Our goal was a minimum direct gap of 1.36 eV, within 0.01 eV, for BaAg2GeS4 (I-42m). The question was which uniaxial strain along z gave this, and we found out by calculation with PBE in the unnamed plane-wave code. We could only run calculations at 0, +0.75, +1.5, +2.25 and +3 %, so we limited the search to these settings.

As a starting point we chose +0.75 %. The result was 1.25 eV. We were below the target and did not yet know the direction, so we tested +1.5 %. The result was 1.29 eV. A linear estimate from the last two runs put the target near +2.81 %. We used +3 %, the closest setting we could take, and obtained 1.37 eV. This was within the tolerance, so the search stopped here.